Locating a crystal of required elastic constant C11 among crystals of the Cu3Au type

Which of 13 crystals of the Cu3Au type has an elastic constant C11 of 88.15 GPa, within 9.00 GPa? The elastic constant C11 is calculated with MACE-MPA-0 in MACE 0.3.16, one candidate at a time.

Earlier calculations have already determined the volume per atom of each candidate. These values are listed here.

```
candidate  volume per atom (Å³)
Al3Fe                     13.98
VAg3                      17.67
Zr3Al                     20.99
MnCu3                     12.70
Cu3Pd                     12.92
LuIn3                     24.30
Fe3Pt                     13.09
Ti3Au                     16.82
PtIr3                     14.58
LuGa3                     18.64
LuTl3                     26.42
VZn3                      14.05
NiMo3                     14.44
```

For crystals of the Cu3Au type, earlier results suggest that a larger volume per atom usually comes with a lower elastic constant C11, so the choice follows that trend.

The search begins with LuTl3, and the result is 65.51 GPa. The value is too low. Moving to a smaller volume per atom, we calculate LuIn3, whose volume per atom is 24.30 Å³, and obtain 84.07 GPa. The search ends here after two runs: this crystal meets the target.